At what biaxial strain in the (0001) plane does the density of B5As2P3 (R3m) come to 3.845 g/cm³, within a tolerance of 0.010 g/cm³? Calculations with SCAN in VASP are used to find out. Calculations for this entry are available only at 0, +1, +2 and +3 %.

The opening run is made at +3 % and comes out at 3.773 g/cm³. Given that stretching a crystal usually lowers its density, a result that is too low calls for a move toward +2 %. The run there gives 3.841 g/cm³. The result lies within the allowed deviation from the target, so the search ends after two runs.